Which of 11 films that contain aluminium has a minimum direct gap of 1.003 eV, to within 0.040 eV? The minimum direct gap is calculated with PBEsol in the unnamed plane-wave code, one candidate at a time. The table lists the mean nearest-neighbour distance for each candidate, taken from earlier calculations.

| candidate | crystal structure | film | mean nearest-neighbour distance (Å) |
|---|---|---|---|
| Al2InAsN2(11-20) | P3m1 | 3.5 Å | 1.94 |
| ScAlN2(110) | P4/mmm | 12.9 Å | 2.08 |
| AlBP2(010) | Cm | 6.6 Å | 2.00 |
| ScAlIn2N4(010) | Cm | 3.4 Å | 1.90 |
| Al2In2P3N(11-20) | P3m1 | 3.8 Å | 2.21 |
| AlAsN2O(010) | Cc | 5.8 Å | 1.72 |
| AlGa4Sb5(11-20) | R3m | 8.7 Å | 2.64 |
| AlGa2BAs4(11-20) | P3m1 | 9.6 Å | 2.28 |
| Al4GaSbAs4(11-20) | R3m | 4.1 Å | 2.42 |
| Al3In3SbAs3P2(10-10) | P31m | 6.2 Å | 2.44 |
| Al4GaSb5(100) | Imm2 | 8.7 Å | 2.65 |

In earlier results for films that contain aluminium, the minimum direct gap was mostly smaller where the mean nearest-neighbour distance was larger. This rule, limited to films that contain aluminium, informs the selection.

Al3In3SbAs3P2(10-10) is calculated first and gives 1.166 eV.

Too high. The next candidate should have a larger mean nearest-neighbour distance, so AlGa4Sb5(11-20) (2.64 Å) is tried. It gives 1.002 eV.

This is the crystal that was looked for, so the search ends here.